Which of these 9 films that contain cadmium has a band gap of 1.339 eV, within 0.090 eV? We calculate the band gap one candidate at a time with PBEsol in the unnamed plane-wave code. Here is the mean nearest-neighbour distance of each candidate, as found in earlier calculations.

| candidate | crystal structure | film | mean nearest-neighbour distance (Å) |
|---|---|---|---|
| ZnCdHg4Se6(010) | Cm | 6.4 Å | 2.536 |
| CdGeAsP(11-20) | R3m | 6.1 Å | 2.411 |
| CdTiO3(10-11) | R-3 | 13.0 Å | 1.917 |
| Mg2ZnCdO4(11-20) | P3m1 | 5.0 Å | 1.938 |
| MgZnCdO3(010) | Cm | 8.3 Å | 1.955 |
| CdSiP2(110) | I-42d | 14.0 Å | 2.302 |
| Ga4CdBi4S(010) | R3m | 8.9 Å | 2.619 |
| Li2CdAg(110) | F-43m | 4.6 Å | 2.781 |
| CdCN2(11-20) | R-3m | 15.9 Å | 1.499 |

For films that contain cadmium, earlier results point to a pattern: when the mean nearest-neighbour distance is larger, the band gap is mostly smaller. We choose candidates with that in mind.

Starting with Ga4CdBi4S(010), we get 0.491 eV. The result falls short, so we pick CdSiP2(110), whose mean nearest-neighbour distance is smaller at 2.302 Å. We get 1.100 eV. Too low. We move to a smaller mean nearest-neighbour distance and take MgZnCdO3(010), with 1.955 Å, which gives 1.312 eV. This is the crystal we were after, found after three runs.